At what biaxial strain in the (001) plane does SiGeSn2O8 (Immm) reach a volume per atom of 11.07 Å³, to within 0.03 Å³? To find out, we run PBE calculations in VASP 6.6.1 at several settings. The settings available for a run are 0, +1, +2 and +3 %, and nothing in between.

To begin, we calculate at +1 %. The result is 10.87 Å³. Running +2 % next gives 11.06 Å³. This setting was chosen because the value was too low and stretching a crystal usually gives it more volume. Since the value is within the tolerance, the workflow stops at this point.